Share of Te replaced by S as a route to a target mean nearest-neighbour distance in Cd3HgTe4 (Cm)

Calculations with PBEsol in VASP are used to find the share of Te replaced by S at which Cd3HgTe4 (Cm) has a mean nearest-neighbour distance of 2.674 Å. A deviation of up to 0.010 Å is accepted. A run can be set up at 0, 25, 50, 75 and 100 %, but not at any other setting.

Starting at 0 %, the calculation gives 2.812 Å. An end setting was tried first, and the value it gave lies above the target. The remaining candidates are therefore all on one side. 50 % is next and yields 2.611 Å.

Drawing a straight line through the last two results puts the target near 34 %. The next run is at 25 %, the nearest setting available, and gives 2.677 Å. This is within the tolerance, and the search ends after three runs.